Question: at which share of Te replaced by Se does the volume per atom of Te (Pm-3m) reach 23.8 Å³, within 0.4 Å³? Answered by calculations with SevenNet-l3i5 in SevenNet 0.13.0. Runs can be made only at 0, 25, 62.5, 75 and 100 %.

Run 1 (25 %): 29.8 Å³. Above the target, with no direction known from a single run. Run 2, at 75 %: 24.7 Å³. The step helped but fell short. Going further, to 100 %, gives 22.6 Å³. No setting meets the target. The neighbouring settings 75 % and 100 % give results on either side of 23.8 Å³, but neither lies within the tolerance. The closer is 75 %, with 24.7 Å³. Linear interpolation between the two results reaches the target at about 86 %.